### Matching a target gap between filled and empty levels within carbon-doped crystals that contain tin

Among 12 carbon-doped crystals that contain tin, the aim is to find one whose gap between filled and empty levels is 0.30 eV, within 0.04 eV. Each candidate is calculated in turn with r2SCAN using the unnamed plane-wave code.

Earlier calculations give the change in volume per atom of each candidate, as listed below.

```
candidate	crystal structure	defect	change in volume (%)
Cu2ZnSnSe4	I-42m	C-doped, cell of 32 atoms	-3.37
SnS	Pnma	C-doped, cell of 32 atoms	-3.02
Cu2ZnSnS4	I-4	C-doped, cell of 32 atoms	-2.57
GeSn	wurtzite	C-doped, cell of 48 atoms	-2.42
Si5Ge4Sn	Imm2	C-doped, cell of 50 atoms	-2.33
SiGe6Sn5	P31m	C-doped, cell of 36 atoms	-3.24
Si2Ge3Sn	I-4m2	C-doped, +1% biaxial strain in the (001) plane, cell of 30 atoms	-2.53
SnS2	Fd-3m	C-doped, cell of 24 atoms	-0.45
Sn3N4	P31c	C-doped, cell of 28 atoms	0.68
Si2Ge3SnN8	Pm	C-doped, cell of 28 atoms	1.30
SiGe2Sn	P-4m2	C-doped, cell of 32 atoms	-3.80
Ca2SnO4	Pbam	C-doped, cell of 56 atoms	1.07
```

Among carbon-doped crystals that contain tin, a larger change in volume per atom has mostly gone with a larger gap between filled and empty levels in earlier results, and the search uses this as a guide.

The calculation for C-doped Si2Ge3SnN8, the first candidate, gives 1.09 eV. The result is above the target. The next candidate, C-doped Si5Ge4Sn, has a smaller change in volume per atom of -2.33 % and gives 0.28 eV. With this result the target is met, and the search among the crystals is complete.